This part searches for a value of the biaxial strain in the (0001) plane that brings the band gap of Zn5TeSe2S2 (R3m) to 0.367 eV. Results within 0.006 eV count as a match. The method is PBEsol, and the program is VASP 6.6.1. Results can be computed for -0.8, 0, +0.8 and +1.6 %, but not for any other setting.

At 0 %, the first run gives 0.322 eV.

This is too low. One result is not enough to tell which way to change the setting. I therefore tried +0.8 %, which gives 0.364 eV.

This result is within the tolerance of the target. The search ends here.